**Finding one of the crystals of space group P4/mmm that contain chlorine with the wanted shear modulus**

Which of 15 crystals of space group P4/mmm that contain chlorine has a shear modulus of 6 GPa, within 1 GPa? To answer this, we calculated the shear modulus of the candidates one at a time, with PBE in VASP 6.6.1. Previous calculations provide the volume per atom for all candidates, which are summarised in the table that follows.

```
candidate	volume per atom (Å³)
Mg2CdAsCl3	22.9
CsRbCl2	34.6
Li2ClF	13.2
Sc2PBrCl2	24.1
Cs2GePbCl6	34.3
CsBaBr2Cl	48.8
NaAgCl2	22.4
Ca6SbPCl6	28.6
Sc2PCl3	22.9
Mg2CdPI2Cl	27.0
BaSrCl4	31.3
Cs2BrCl	39.8
Cs2SnPbCl6	36.7
CsSnBr2Cl	39.3
K2ClF	27.3
```

The selection was guided by the trend seen earlier for crystals of space group P4/mmm that contain chlorine, in which a larger volume per atom mostly comes with a lower shear modulus.

A first calculation, for Cs2GePbCl6, yielded a shear modulus of 11 GPa. That was higher than wanted, so the search continued with CsSnBr2Cl, which has a larger volume per atom at 39.3 Å³. Its result was 9 GPa. Drawing a straight line through the two most recent results points to a volume per atom of roughly 46.8 Å³. Among the candidates left, CsBaBr2Cl lies closest, at 48.8 Å³, and its calculation returned 6 GPa. This brought the search to an end after three runs: CsBaBr2Cl gives 6 GPa, as close to 6 GPa as required.